## Determination of the biaxial strain in the (100) plane that yields a prescribed band gap in SiGeO4 (P-42_1m)

Calculations with PBEsol in GPAW 26.7.0 are used to find the biaxial strain in the (100) plane for which SiGeO4 (P-42_1m) attains a band gap of 2.4 eV, to within 0.1 eV. The settings considered here are restricted to -2.4, -1.2, 0, +1.2 and +2.4 %.

The search is begun at −1.2 %, where 3.1 eV is found.

Since the value is too high and the direction of change is not yet known, a second calculation is carried out at +1.2 %, yielding 2.6 eV.

From a straight line through the two most recent results, the target is expected at about +2.2 %. The run is made at +2.4 %, the nearest available setting, and gives 2.4 eV.

This lies within the tolerance, and the search was concluded after three runs.